The minimum direct gap across crystals of three elements and the search for a desired value

To identify, among 11 crystals of three elements, a crystal with a minimum direct gap of 1.81 eV to within 0.10 eV, r2SCAN+D3(BJ) calculations in the unnamed code are carried out for one candidate after another. For each candidate the volume per atom has been computed before, and the results are set out here.

| candidate | structure | volume per atom (Å³) |
|---|---|---|
| In2SbBr | Cm | 33.87 |
| GeSiC2 | P-6m2 | 15.02 |
| Zn3TeS2 | I-4m2 | 21.98 |
| Y3Sc4N7 | C2/m | 12.68 |
| Zr2HfSe6 | R-3 | 25.42 |
| WSeS | P6_3mc | 19.16 |
| Ta3NbO10 | Pm | 13.79 |
| GeSbTe3 | R-3 | 32.71 |
| AuBS2 | I-42d | 15.78 |
| Nb2Sn3S10 | C2/m | 22.45 |
| ZrTiO4 | I-4m2 | 12.78 |

The choice is guided by earlier results for crystals of three elements, in which the minimum direct gap is mostly smaller where the volume per atom is larger. The calculation for GeSiC2, the first candidate, yields 1.93 eV. To lower the result, a candidate with a larger volume per atom is needed, and AuBS2 (15.78 Å³) is calculated next, giving 2.07 eV. The result for AuBS2 has moved away from the target, contrary to the rule of thumb, so the volume per atom is evidently not all that matters. The search continues nonetheless. As the result exceeds the target, the next candidate should have a larger volume per atom. Zn3TeS2, with 21.98 Å³, yields 1.72 eV. As the value lies within the tolerance of the target, this crystal is the one sought, found after three runs.